Searching over thickness of a hydrogen-capped film with (001) faces for a target minimum direct gap in Si (diamond)

I looked for the thickness of a hydrogen-capped film with (001) faces at which Si (diamond) has a minimum direct gap of 1.55 eV, allowing 0.04 eV either way, and used r2SCAN in VASP for every run. The settings are limited to 5.4, 6.8, 8.2 and 9.5 Å, so any run has to use one of them.

I started at 8.2 Å, which gave 1.72 eV. The result lies above the target, but one run says nothing about the direction, so I added a run at 5.4 Å. That gave 2.28 eV. The last step went the wrong way, so I tried 9.5 Å, on the other side. It gave 1.53 eV. Since this lies within the tolerance, no further runs were needed. The search took three runs in total.